# Finding a crystal with a wanted band gap among crystals that contain oxygen

The question was which of 10 crystals that contain oxygen has a band gap of 3.340 eV, within 0.200 eV. The band gap had to be calculated with PBE+D3 in CP2K for one candidate at a time. The crystal structures had been relaxed beforehand with PBE. Each candidate's mean atomic mass, known in advance, is given below:

```
candidate    structure  mean atomic mass (u)
Cd3CuO4           C2/m                  58.1
CdSnO3             R32                  55.8
Al3GaO6             R3                  24.7
SrSnO3            Pnma                  50.9
Mg10ZnCdO12        P-1                  25.5
Sr6SiGeO2         Imm2                  65.8
SiO2            P3_221                  20.0
GeO2          P4_12_12                  34.9
In2Ge2O7          C2/m                  44.3
Mg3N2O8         P2_1/c                  17.6
```

The search was guided by a trend seen in earlier results for crystals that contain oxygen, namely that a higher mean atomic mass mostly comes with a smaller band gap. The first candidate was SiO2, for which the band gap came out as 5.553 eV. To bring the value down, the next crystal needed a higher mean atomic mass. I took In2Ge2O7, with 44.3 u, and the result was 1.673 eV. The last two results, taken on a straight line, point to a mean atomic mass of about 33.9 u. With 34.9 u, GeO2 comes nearest of the remaining candidates, and its result was 3.254 eV. This is the crystal I was looking for, so the search ends here.